## Search over biaxial strain in the (010) plane for a chosen volume per atom in SiGe5N8 (Pm)

This section records a search for the biaxial strain in the (010) plane that brings the volume per atom of SiGe5N8 (Pm) to 11.71 Å³, with a tolerance of 0.03 Å³. All runs use PET-OMAD-S+D3(BJ) in UPET. Calculations are available only at the following settings: -3, -2, -1 and 0 %.

The search begins at −2 %, which gives 11.52 Å³. As the result to date is too low, and because stretching a crystal usually gives it more volume, the search moves to −1 %. This gives 11.70 Å³. As this falls within the tolerance, the search is complete.